Matching a set minimum direct gap within crystals that contain germanium

Which of these 10 crystals that contain germanium has a minimum direct gap of 2.2 eV, within 0.1 eV? We find out by calculating one candidate after another with TPSS in VASP. Structure relaxation was done separately, with r2SCAN. Known beforehand, the mean atomic mass of the candidates:

```
candidate  structure  mean atomic mass (u)
Si3GeO8           C2                  23.7
Hf3Ge3N8         P-6                  61.8
Si5GeSn2        Cmm2                  56.3
Si7GeC8           Cm                  22.8
GeN2            Pa-3                  33.5
Mg4SiGeO8       P3m1                  23.3
GePb2O6         C222                  64.8
HfGe3O8         C2/m                  43.7
ZnCdGe2P4        I-4                  55.9
SiGeO4          Cmmm                  27.5
```

In earlier results for crystals that contain germanium, mean atomic mass and minimum direct gap mostly move in opposite directions: a higher mean atomic mass, a smaller minimum direct gap. That tells us where to look.

Si5GeSn2 first. Its minimum direct gap is 0.2 eV. Below target. Next is GeN2, with a lower mean atomic mass of 33.5 u. Result: 3.1 eV. A linear estimate puts the required mean atomic mass at about 40.6 u. Among the remaining crystals HfGe3O8, at 43.7 u, is nearest. Its result is 2.2 eV. So this is the crystal we were looking for.